**Searching crystals of space group C222_1 for a target band gap**

We search among 8 crystals of space group C222_1 for one with a band gap of 5.658 eV within 0.060 eV, computing one candidate at a time with PBE in Quantum ESPRESSO. Before these calculations, we relax the crystal structures with PBEsol.

The candidates and their known mean atomic mass are:

```
candidate   mean atomic mass (u)
TaAl3O7                    33.99
SiGeO4                     27.45
Y3TaO7                     50.88
NaLiAl2O4                  18.49
Sc3TaO7                    38.89
NaLiAl2Se4                 49.97
NaLiAl2S4                  26.52
SiO2                       20.03
```

Among crystals of space group C222_1, a higher mean atomic mass has mostly gone together with a smaller band gap in earlier results, and the search makes use of this. The first candidate is Sc3TaO7, and its band gap comes out as 3.495 eV. To raise the result, we pick SiO2, whose mean atomic mass is lower at 20.03 u. The calculation gives 5.623 eV. The value meets the target of 5.658 eV within the tolerance, so this crystal is the one we want.